Finding the biaxial strain in the (0001) plane that gives ScN (P6_3/mmc) a chosen band gap

The question is which biaxial strain in the (0001) plane brings the band gap of ScN (P6_3/mmc) to 1.596 eV, within 0.002 eV. Calculations with G0W0@PBE in VASP answer it. Structure relaxation used a different method: LDA. Runs are possible only at -1.5, -0.75, 0, +0.75 and +1.5 %.

The first run, at -0.75 %, gives 1.446 eV. That is too low. The direction is not yet clear, so a second run follows at 0 %. It gives 1.592 eV. The direction was right, the step too short. So the search continues to +0.75 %. The result is 1.596 eV. This matches the target within the tolerance. The search ends here.